Wanted is the share of Br replaced by I at which the lattice parameter a of Cs2SnPbBr6 (P4/mmm) comes to 6.01 Å, give or take 0.02 Å. The answer comes from calculations with PBEsol in GPAW. Results can be obtained at 0, 66.7, 83.3 and 100 % only.

The search starts at 100 %. The result is 6.18 Å. The first run used an end setting. Its result is too high. So the remaining candidates all lie on one side. The run at 66.7 % comes next. It yields 6.01 Å. This is within the tolerance of the target. The search ends with two runs in total.